# Finding the right biaxial strain in the (0001) plane for a chosen minimum direct gap in SrAlSiH (P3m1)

For SrAlSiH (P3m1), the aim is a minimum direct gap of 1.47 eV, within 0.01 eV. The question is what biaxial strain in the (0001) plane gets there, and PBE calculations in CP2K 2026.2 answer it. The calculations can only be run at a fixed set of settings: -2.25, -1.5, -0.75 and 0 %.

To begin with, a calculation at 0 % yields 1.38 eV. With the first run at a limit of the range and its value too low, the remaining candidates all lie on one side. Trying -0.75 % next gives 1.43 eV. A straight line through the last two runs reaches the target at about -1.35 %. The nearest available setting is -1.5 %, which gives 1.47 eV. Close enough: the search is complete.

All the runs mentioned so far appear in the table below, listed in the order in which they were made.

| strain (%) | minimum direct gap (eV) |
|---|---|
| 0 | 1.38 |
| -0.75 | 1.43 |
| -1.5 | 1.47 |